This brief seeks the thickness of a film with (001) faces that brings the surface energy of WMoSi4 (I4_1/amd) to 2.724 J/m² within 0.002 J/m², using PBEsol in VASP. Only the following settings can be calculated: 3.9, 7.8, 11.7 and 15.6 Å.

First run: 2.635 J/m² at 3.9 Å.

The first run used a setting at one end of the available range, and its value was too low. Only settings on one side therefore remain, and the next is 7.8 Å, which gives 2.658 J/m².

Not yet far enough, so the search continues to 15.6 Å, which gives 2.724 J/m².

The result is close enough to the target, and no further runs are needed.